A search over the strain along [1-100] under uniaxial stress for a target minimum optical phonon frequency of Bi (R-3m)

For Bi (R-3m), the minimum optical phonon frequency depends on the strain along [1-100] under uniaxial stress. The aim is a minimum optical phonon frequency of 83.15 cm⁻¹, within 1.00 cm⁻¹. We calculate it with r2SCAN in the unnamed code. Calculations are available only at the following settings: -1.5, 0, +1.5 and +3 %.

The first run, at 0 %, gives 87.94 cm⁻¹. This is too high. One run does not show which way to go. A second run is therefore made at +1.5 %. It gives 82.53 cm⁻¹. This lies within the tolerance of the target, so the search ends. If we interpolate between the runs, exactly 83.15 cm⁻¹ corresponds to about +1.33 %.